Thickness of a film with (110) faces required for a chosen electron affinity in CdO (zinc blende)

At what thickness of a film with (110) faces does the electron affinity of CdO (zinc blende) reach 5.13 eV, within 0.02 eV? We answer this with PBE calculations in VASP. The settings open to us are limited to 5.5, 7.3, 9.1 and 10.9 Å.

The run at 5.5 Å comes out at 4.75 eV. Starting from an extreme setting gave a value below the target. That leaves only the settings on one side, and 9.1 Å comes next, at 5.12 eV. This is close enough to 5.13 eV, and the search ends after two runs.